Screening crystals of space group P4/mmm for a target shear modulus

The aim is to find, among 11 crystals of space group P4/mmm, one with a shear modulus of 41.4 GPa, within 4.0 GPa. We calculate the shear modulus for one candidate at a time with PBEsol in the unnamed plane-wave code. The mean nearest-neighbour distance of every candidate is already known from earlier calculations:

| candidate | mean nearest-neighbour distance (Å) |
|---|---|
| YScCu2 | 2.876 |
| Ba3ZrSn2O9 | 2.234 |
| Nb3AlCu2 | 2.736 |
| TaNbRu2 | 2.697 |
| PdRuSi2 | 2.551 |
| CoRuSi2 | 2.433 |
| AlRu2Si | 2.522 |
| Ba2CrHgS4 | 2.523 |
| GaNi5P | 2.294 |
| TiTaB2 | 2.261 |
| Ta5RuW4 | 2.764 |

Earlier results for crystals of space group P4/mmm show that those with a larger mean nearest-neighbour distance mostly have a lower shear modulus. This helps decide which candidate to try next.

1. A first calculation for Ta5RuW4 gives a shear modulus of 97.7 GPa.
2. That is too high, so next comes a crystal with a larger mean nearest-neighbour distance: YScCu2, at 2.876 Å. It gives 39.4 GPa.

So this is the crystal we were looking for.